# Screening silicon-doped crystals that contain carbon for a chosen change in volume per atom

The search covers 9 silicon-doped crystals that contain carbon, with a change in volume per atom of 3.579 %, within 0.200 %, as the aim. One candidate at a time is calculated with PBEsol in GPAW.

The table below lists the distance to the site's neighbours of every candidate, taken from earlier calculations.

```
candidate  crystal structure                      defect  mean distance to neighbours (Å)
HfMoC                   P31m  Si-doped, cell of 27 atoms                            2.616
GeB12C2                   Cm  Si-doped, cell of 30 atoms                            2.119
C                    diamond  Si-doped, cell of 54 atoms                            1.728
Al2CS                   P3m1  Si-doped, cell of 36 atoms                            1.793
Ti4AlGaC2              P-6m2  Si-doped, cell of 32 atoms                            2.306
Ge7C                    P3m1  Si-doped, cell of 32 atoms                            1.910
Mo2C                    Pbcn  Si-doped, cell of 24 atoms                            2.324
Ge3C                    P3m1  Si-doped, cell of 32 atoms                            2.330
Al4C3                   R-3m  Si-doped, cell of 28 atoms                            1.918
```

Since earlier results for silicon-doped crystals that contain carbon mostly pair a larger distance to the site's neighbours with a larger change in volume per atom, the search is steered accordingly.

For Si-doped Al4C3, the first candidate, the change in volume per atom comes out as −1.234 %.

Since the result is too low, Si-doped HfMoC is taken next, with its larger distance to the site's neighbours of 2.616 Å. It gives 3.527 %.

This crystal is therefore the one sought, found after two runs.